# Finding the strain along [001] under uniaxial stress that gives IrO2 (rutile) a chosen density

For IrO2 (rutile), what strain along [001] under uniaxial stress gives a density of 11.75 g/cm³ within 0.01 g/cm³? Calculations with PBEsol, done in the unnamed plane-wave code, will tell us. Only a fixed set of settings is available for the runs, namely -3, -1.5, 0, +1.5 and +3 %.

We begin at 0 % and obtain 11.81 g/cm³. The result so far is too high. Since stretching a crystal usually lowers its density, the next setting should lie on the side that corrects this, so we ran +3 %, which gave 11.69 g/cm³. The last two runs define a straight line, and it meets the target at about +1.5 %. Since +1.5 % is the nearest setting we can use, we run there and find 11.75 g/cm³. That is close enough to the target of 11.75 g/cm³, and no further runs were needed. In total the search took three runs.